**Searching crystals that contain barium for a chosen formation energy**

The goal here is to find, among 10 crystals that contain barium, a crystal with a formation energy of -3.110 eV/atom, within 0.100 eV/atom. Each candidate is calculated separately with PBEsol in VASP.

For every candidate, the mean atomic mass is already known. It is given in the following table.

| candidate | mean atomic mass (u) |
|---|---|
| Ba2MgInSiGe (Cm) | 85.8 |
| BaCu4As2 (R-3m) | 77.3 |
| Ba3B2As4 (P2_12_12_1) | 81.5 |
| Ba2AlPd2 (Fdd2) | 102.9 |
| BaCaF4 (R-3m) | 42.2 |
| Ba4Cu2P3Cl3 (C2/m) | 73.0 |
| Ba3HfSnO7 (I4mm) | 68.4 |
| Ba3SrTi2O8 (Amm2) | 51.7 |
| BaZrO3 (I4/mcm) | 55.3 |
| BaTiS3 (cubic perovskite) | 56.3 |

In earlier results for crystals that contain barium, the mean atomic mass and the formation energy mostly rise together, so a higher mean atomic mass points to a higher formation energy. This guides the choice.

First, we calculate Ba3B2As4. The result is -0.532 eV/atom. Too high. The next choice is Ba3SrTi2O8, with a lower mean atomic mass of 51.7 u, and it yields -3.137 eV/atom. That is close enough to -3.110 eV/atom, and the search among the crystals is complete.